Which biaxial strain in its plane gives MoS2 (single layer) a minimum optical phonon frequency of 282.92 cm⁻¹ within 0.50 cm⁻¹? Calculations with LDA in CP2K 2026.2 answer this. Runs are restricted to -1.2, 0, +1.2 and +2.4 %, with no intermediate settings possible.

At 0 %, the first calculation yields 290.07 cm⁻¹.

The result is above the target. A run at +2.4 % shows which way to move, giving 282.87 cm⁻¹. The tolerance is met, and the search concludes.